We look for the crystal among 14 crystals of two elements whose longitudinal speed of sound is 7.931 km/s, within 0.100 km/s, and calculate the longitudinal speed of sound of one candidate at a time with SevenNet-0 in SevenNet 0.13.0.

Earlier calculations supply the mean nearest-neighbour distance for all candidates, and the table below lists them.

```
candidate,structure,mean nearest-neighbour distance (Å)
GaAs,rock salt,2.6785
FeNi2,I4/mmm,2.4428
InPd,CsCl type,2.8653
Mg2Sn,antifluorite,2.9511
NbC,rock salt,2.2523
CoRh,P-3m1,2.5141
ZrGe,rock salt,2.7536
Al2Co5,R-3m,2.4296
Be2Ge,antifluorite,2.3571
TaW6,C2/m,2.7285
TaAg4,I4/m,2.8934
CoCu,NiAs type,2.4927
NiGe2,fluorite,2.4894
MnZn4,Im-3m,2.4134
```

Earlier results indicate that, within crystals of two elements, the longitudinal speed of sound is mostly lower where the mean nearest-neighbour distance is larger. This trend guides the selection.

1. A calculation for Al2Co5, the first candidate, yields 6.331 km/s.
2. To raise the result, the next candidate is NbC, whose mean nearest-neighbour distance of 2.2523 Å is smaller. It gives 7.905 km/s.

This matches the target of 7.931 km/s, and the search stops after two runs.